The task is to find the pressure at which HfB2 (P6/mmm) has a lattice parameter c of 3.437 Å, within 0.002 Å. The runs use PBEsol in VASP. Only the following settings are available: 0, 2.5, 5 and 10 GPa.

A first calculation at 0 GPa yields 3.450 Å.

So far the result is too high, and pressure usually shortens the lattice parameters. This points to 5 GPa as the next setting. It gives 3.426 Å.

A straight line through the last two runs reaches the target at about 2.7 GPa. The nearest available setting is 2.5 GPa, which gives 3.438 Å.

The search therefore ends here, after three runs, with a result close enough to 3.437 Å.